Which of the crystals of two elements meets a maximum zone-centre phonon frequency without LO shift target

The search covers 9 crystals of two elements. Sought: a maximum zone-centre phonon frequency without LO shift of 144.5 cm⁻¹ within 5.0 cm⁻¹, calculated with PBE+D3 in CP2K, one candidate per run. Candidates and their mean nearest-neighbour distance from prior calculations:

| candidate | structure | mean nearest-neighbour distance (Å) |
|---|---|---|
| Li2Se | antifluorite | 2.55 |
| ZnS | zinc blende | 2.34 |
| LaAg | CsCl type | 3.30 |
| LaSe | rock salt | 3.03 |
| Sb2Te3 | R-3m | 3.08 |
| CdTe | P6_222 | 2.87 |
| CdTe | zinc blende | 2.83 |
| LiPb | CsCl type | 3.08 |
| AsTe | rock salt | 2.96 |

For crystals of two elements, mean nearest-neighbour distance and maximum zone-centre phonon frequency without LO shift have mostly moved in opposite directions in earlier results: a larger mean nearest-neighbour distance, a lower maximum zone-centre phonon frequency without LO shift. Candidates are picked accordingly.

Starting with CdTe (P6_222), the maximum zone-centre phonon frequency without LO shift comes out as 167.0 cm⁻¹.

The result is too high. The next candidate is AsTe, with a larger mean nearest-neighbour distance of 2.96 Å. It gives 141.1 cm⁻¹.

That matches the target within tolerance. The search ends with this crystal.